Matching a wanted maximum zone-centre phonon frequency without LO shift within a set of crystals that contain tin

The task is to find a crystal with a maximum zone-centre phonon frequency without LO shift of 341.00 cm⁻¹, within 10.00 cm⁻¹. There are 13 crystals that contain tin to choose from. We calculate them one by one with PBE+D3(BJ) in VASP.

Below is the bulk modulus of each candidate, as found in earlier calculations.

| candidate | bulk modulus (GPa) |
|---|---|
| CuSnO2 (I4mm) | 88 |
| PtSn2S6 (P-3m1) | 42 |
| Hf2PtSnS8 (P2/m) | 41 |
| Sn2SeS3 (P3m1) | 35 |
| PtSnS4 (C2/m) | 42 |
| SnBi2Sb2Te7 (P-3m1) | 41 |
| SnS2 (Fd-3m) | 42 |
| SnPbI4 (P2/m) | 14 |
| ZnSnS3 (P3m1) | 28 |
| ZnSnBr6 (R3) | 15 |
| SnS2 (P6_3mc) | 35 |
| MgSnO2 (I4mm) | 68 |
| Sn4Se5S3 (Cm) | 35 |

We choose the next candidate with a rule from earlier results. For crystals that contain tin, the maximum zone-centre phonon frequency without LO shift is mostly higher when the bulk modulus is higher. First we calculate PtSn2S6. Its maximum zone-centre phonon frequency without LO shift is 357.78 cm⁻¹. This is too high. So we pick a crystal with a lower bulk modulus: Hf2PtSnS8, with 41 GPa. It gives 335.27 cm⁻¹. This crystal meets the target of 341.00 cm⁻¹. The search ends after two runs.